# Search over share of Se replaced by S for a chosen band gap of SrSe (rock salt)

The task is to find the share of Se replaced by S at which the band gap of SrSe (rock salt) reaches 2.86 eV, within 0.02 eV. Calculations with HSE03 in VASP 6.6.1 answer this. Atomic positions and cells were relaxed beforehand with r2SCAN. Calculations are available only at 0, 25, 50, 75 and 100 %.

At 75 %, the first run gives 3.12 eV. The target is lower than this. To learn which way to go, a second run is made at 50 %. It yields 3.02 eV. By a straight line through the last two results, the target lies at about 10 %. Of the available settings, 0 % is nearest. It yields 2.87 eV. The result at 0 %, 2.87 eV, meets the target. No further run is needed.

All runs are collected in the following table. They appear in the order in which they were carried out.

| share replaced (%) | band gap (eV) |
|---|---|
| 75 | 3.12 |
| 50 | 3.02 |
| 0 | 2.87 |